**On the biaxial strain in the (0001) plane required for a prescribed effective hole mass of GaS (R-3m)**

We determine the biaxial strain in the (0001) plane at which the effective hole mass of GaS (R-3m) reaches 0.426 mₑ to within 0.005 mₑ, using PBE+D3(BJ) calculations performed with the unnamed code. In the present work, only the settings -2.4, -1.2, 0, +1.2 and +2.4 % were accessible to calculation.

At +2.4 %, the first result is 0.327 mₑ. A result that is too low at the outermost setting leaves only one direction open. The subsequent run therefore used 0 %, for which the value was 0.390 mₑ. From a linear estimate through the last two points, the target is expected near -1.4 %. We therefore run at -1.2 %, the closest available setting, and obtain 0.412 mₑ. The straight line through the preceding two runs meets the target at roughly -2.0 %. At the nearest available setting, -2.4 %, the result is 0.429 mₑ. This falls within the tolerance, and the search is accordingly concluded.